Task: among 11 crystals of space group P-3m1 that contain nitrogen, find one with a bulk modulus of 237 GPa, within 6 GPa. Method: SevenNet-0. Program: SevenNet 0.13.0. One candidate per run.

Earlier calculations give the mean nearest-neighbour distance of each candidate. The table lists them.

| candidate | mean nearest-neighbour distance (Å) |
|---|---|
| CrWMo2N4 | 2.1449 |
| Hf2SN2 | 2.2551 |
| Hf2VCN2 | 2.2120 |
| TaMoN2 | 2.2125 |
| ZrHfMo4N6 | 2.2118 |
| Zr2HfCN2 | 2.2856 |
| V2CrWN4 | 2.0800 |
| ZrMo3N4 | 2.1967 |
| Sc2GaN3 | 2.2041 |
| Hf2MoN3 | 2.2146 |
| WMo2N3 | 2.1866 |

Among crystals of space group P-3m1 that contain nitrogen, a larger mean nearest-neighbour distance mostly goes with a lower bulk modulus, according to earlier results. We use this to choose the next candidate.

1. The search starts with ZrHfMo4N6. Result: 367 GPa.
2. Too high. So the next candidate has a larger mean nearest-neighbour distance. This is Hf2SN2, at 2.2551 Å. Result: 160 GPa.
3. A linear estimate places the target near a mean nearest-neighbour distance of 2.2390 Å. The next candidate is Hf2MoN3 (2.2146 Å), the closest of those remaining, with a result of 270 GPa.

Status after three runs: no crystal found. The wanted mean nearest-neighbour distance lies between 2.2146 Å and 2.2551 Å, according to the data and the search rule. No candidate left to try has a mean nearest-neighbour distance in this window. The closest result came from Hf2MoN3 (270 GPa).